A crystal with a specified mean nearest-neighbour distance from among crystals that contain germanium

Calculations with the unnamed plane-wave code at the rVV10 level were carried out candidate by candidate to find which of 11 crystals that contain germanium has a mean nearest-neighbour distance of 3.014 Å within 0.040 Å. The table below gives the known mean atomic mass for all candidates.

```
candidate,mean atomic mass (u)
Ge2BiSbTe5 (R3m),123.8
GeTe (R-3m),100.1
GeSnO2 (Pmn2_1),55.8
GaGe2SbTe5 (P3m1),108.3
VGe2PS5 (P3m1),43.1
ScGeSb3S7 (P3m1),58.9
GeBi3SbTe7 (P3m1),142.9
GeSnO2 (Cm),55.8
GeSe (R3m),75.8
CdGeSe2 (P-6m2),85.7
GeO (Cmce),44.3
```

The choice among the candidates is guided by earlier results for crystals that contain germanium, in which a higher mean atomic mass mostly came with a larger mean nearest-neighbour distance. The first candidate is GeBi3SbTe7, with a calculated mean nearest-neighbour distance of 3.106 Å. With the result above the target, we turned to Ge2BiSbTe5, whose mean atomic mass of 123.8 u is lower, and found 3.000 Å. This matches the target of 3.014 Å within the tolerance, so this crystal is the one in question.